The maximum zone-centre phonon frequency without LO shift of SrHF (half-Heusler) depends on the biaxial strain in the (001) plane. Target: 851.0 cm⁻¹, tolerance 3.0 cm⁻¹. Each run is a PBEsol calculation in VASP 6.6.1. We can run at -1.5, -0.75, 0, +0.75 and +1.5 % and at no other setting.

First run, at 0 %: 830.5 cm⁻¹. Too low, and one point cannot show the trend. Second run at -1.5 %: 857.0 cm⁻¹. The target lies between the results at -1.5 % and 0 %. Next is -0.75 %, between them. It gives 843.9 cm⁻¹. No available setting hits the target. 851.0 cm⁻¹ lies between the results of the adjacent settings -1.5 % and -0.75 %, and both are outside the tolerance. The nearer one is -1.5 %, at 857.0 cm⁻¹. A linear estimate places the target at about -1.16 %.